The task: find the biaxial strain in the (001) plane at which ZrN (rock salt) has a Drude plasma energy of 8.555 eV, give or take 0.020 eV. Each trial is a PBE calculation run in VASP 6.6.1. For this exercise, a calculation can be done at 0, +1.2, +2.4 and +3.6 %, but not in between or beyond these values.

Our first try is at 0 %, and it comes out at 8.709 eV. We began at one end of the range and got a value above the target. The search can only continue in one direction now. Trying +1.2 % gives 8.547 eV. We are within the tolerance now, and the search stops.